This search looks for the pressure that brings the mean nearest-neighbour distance of Al10WMo (P312) to 2.7382 Å, within 0.0040 Å, using PET-OMat-S in UPET. The settings open to us are limited to 0, 4, 8, 12 and 16 GPa.

Starting at 8 GPa: 2.7164 Å. Current result too low, and pressure usually brings the atoms closer together, so the search moves to 0 GPa. Result: 2.7572 Å.

The last two runs give a linear estimate of about 3.7 GPa. Nearest available: 4 GPa, with 2.7370 Å. Target reached within the tolerance after three runs, so no further runs are needed.

Table of these runs, chronological:

| pressure (GPa) | mean nearest-neighbour distance (Å) |
|---|---|
| 8 | 2.7164 |
| 0 | 2.7572 |
| 4 | 2.7370 |